Here we search for a minimum direct gap of 4.3 eV, within 0.1 eV, among 14 crystals that contain yttrium. Candidates are calculated one at a time with LDA in VASP 6.6.1. Before these calculations, all structures were relaxed with r2SCAN.

For every candidate, the mean atomic mass is known in advance. Here are the values:

| candidate | mean atomic mass (u) |
|---|---|
| YGa4N5 (C2/m) | 43.78 |
| YNbO4 (C2/m) | 40.97 |
| LuYIn2O6 (Imm2) | 58.95 |
| YAuO2 (R-3m) | 79.47 |
| La2Y2Sc2O9 (P3m1) | 45.97 |
| Y2SiGeO7 (Cm) | 35.50 |
| Y2Si2O7 (P2_1/c) | 31.45 |
| Ba4Y2ScSbSe10 (Cm) | 93.53 |
| YAsO4 (I4_1/amd) | 37.97 |
| YTa3O9 (Pnma) | 59.67 |
| YIn4N5 (C2/m) | 61.82 |
| YAl2InO6 (Cm) | 35.37 |
| YCN (C2/m) | 38.31 |
| YCuO2 (R-3m) | 46.11 |

Among crystals that contain yttrium, earlier results show the minimum direct gap mostly falling as the mean atomic mass rises: a higher mean atomic mass usually means a smaller minimum direct gap. This guides the search. First we calculate La2Y2Sc2O9 and obtain 2.9 eV. Since we are below the target, we move to a lower mean atomic mass and try Y2Si2O7, with a mean atomic mass of 31.45 u. This gives 4.9 eV. From a linear estimate based on the last two runs, the target should lie at a mean atomic mass near 35.81 u. The closest candidate left is Y2SiGeO7, with 35.50 u. Its result is 4.3 eV. That meets the target of 4.3 eV within the tolerance, so this is the crystal we wanted.